Tuning the volume per atom of GaAs (zinc blende) by strain along [001] under uniaxial stress

To establish the strain along [001] under uniaxial stress at which the volume per atom of GaAs (zinc blende) equaled 24.074 Å³ to within 0.030 Å³, a series of PET-OMat-S calculations was run in UPET 0.3.1. Only the settings 0, +1.5, +3 and +4.5 % were available for the calculations.

A first calculation was performed at 0 % and yielded 23.827 Å³. The result was too low, so the next setting was taken on the side indicated by the relation that stretching a crystal usually gives it more volume. +3 % was then calculated, giving 24.134 Å³.

Since the target fell between the values obtained at 0 % and +3 %, an intermediate run at +1.5 % followed and yielded 23.982 Å³. Although the target of 24.074 Å³ lay between the results for the neighbouring settings +1.5 % and +3 %, neither was within the tolerance, and the search therefore found no suitable setting. The best result was 24.134 Å³, for +3 %. Interpolating linearly between the two gave an estimate of about +2.4 %.